## Selecting a crystal by mean nearest-neighbour distance among crystals of space group P2_1

Of 9 crystals of space group P2_1, one with a mean nearest-neighbour distance of 1.628 Å, within 0.030 Å, is sought. Each candidate is calculated in turn with MACE-MPA-0 in MACE 0.3.16.

The table gives the known mean atomic mass of each candidate.

```
candidate  mean atomic mass (u)
CoNiSi2                      43
InCo2Sb                      89
CoPtSi2                      78
CoPdSi2                      55
Zn2SiGeN4                    36
FeNiSi2                      43
Co2SiGe                      55
SiAsPO7                      25
MgCd2Se2S                    73
```

Among crystals of space group P2_1, a higher mean atomic mass has mostly gone with a larger mean nearest-neighbour distance in earlier results. The choice of candidate follows this trend.

First candidate: MgCd2Se2S, with a mean nearest-neighbour distance of 2.551 Å.

Since the last result is too high, the next candidate has a lower mean atomic mass: SiAsPO7, at 25 u, giving 1.625 Å.

The target is 1.628 Å, and this crystal meets it. Total: two runs.